### Searching among crystals of space group P-6m2 for a target refractive index

Using PBE in VASP, we calculate the refractive index of 13 crystals of space group P-6m2 one at a time until one comes to 2.175, within 0.030.

The minimum direct gap of each candidate is known from earlier calculations and is listed below.

| candidate | minimum direct gap (eV) |
|---|---|
| TiSiO4 | 3.8 |
| Y2Te2Se | 1.4 |
| MgSc2SiO6 | 2.1 |
| LiScO2 | 3.1 |
| KCdCO3F | 1.7 |
| Mg2ZnO3 | 2.3 |
| KSrCO3F | 4.1 |
| LuBe2N2Cl | 1.7 |
| La2Se2S | 1.6 |
| AlGaIn2O6 | 1.9 |
| ScGaIn2O6 | 1.8 |
| RbCa4AsO3 | 1.7 |
| Y2MgSe4 | 1.6 |

Earlier results for crystals of space group P-6m2 show that those with a larger minimum direct gap mostly have a lower refractive index. This guides the choice of the next candidate.

For the first candidate, AlGaIn2O6, the calculation gives 2.071.

The value is below the target, so we turn to a crystal with a smaller minimum direct gap. For La2Se2S, at 1.6 eV, the result is 2.435.

A straight line through the last two results puts the target at a minimum direct gap of about 1.8 eV. Of the candidates left, ScGaIn2O6 comes nearest (1.8 eV), and it gives 2.163.

This is the crystal we were looking for, and the search ends here.